The aim is to find the share of Na replaced by K at which the mean nearest-neighbour distance of Na3Sb (P6_3/mmc) reaches 3.164 Å within 0.020 Å. Each run uses r2SCAN in VASP 6.6.1. Only the settings 0, 16.7, 66.7, 83.3 and 100 % are available for calculation.

Starting at 0 %, the result is 3.111 Å. A value that is too low at the end of the range leaves only one direction open. This was the case for the first run. The next run used 66.7 %. The calculation gave 3.301 Å.

A linear estimate gives about 19 %. The nearest setting that can be used is 16.7 %. It gives 3.162 Å. This result matches the target of 3.164 Å within the tolerance. The search ends here, after three runs.